**Searching crystals of space group R-3 for a target band gap**

Target: a band gap of 0.88 eV, within 0.20 eV. The candidates are 9 crystals of space group R-3. Their band gap is calculated one by one with LDA in SIESTA 5.4.2. Each candidate already has a calculated volume per atom. The values are as follows.

| candidate | volume per atom (Å³) |
|---|---|
| TiZnCl6 | 20.1 |
| Li8HfO6 | 8.5 |
| Li2TaNbO6 | 10.3 |
| ZrHf2S6 | 20.7 |
| MgHfO3 | 11.1 |
| TiZnI6 | 31.3 |
| YScO3 | 12.5 |
| Al2O3 | 8.7 |
| Mo6PbS8 | 17.9 |

Earlier results for crystals of space group R-3 show a trend. Those with a larger volume per atom mostly have a smaller band gap. This guides the choice. The rule applies only to crystals of space group R-3.

First candidate: YScO3. The calculation gives 4.37 eV. This lies above the target. The search moves to a larger volume per atom. The candidate is ZrHf2S6 (20.7 Å³), and it gives 0.47 eV. Linear estimate: the target lies at a volume per atom of about 19.8 Å³. Among those left, TiZnCl6 is closest, with 20.1 Å³. It gives 1.59 eV. After three runs, the search stops. The wanted crystal should have a volume per atom from 20.1 Å³ to 20.7 Å³. That follows from the results and the rule used so far. No candidate left to try lies in this interval. The closest result is that of ZrHf2S6, with 0.47 eV.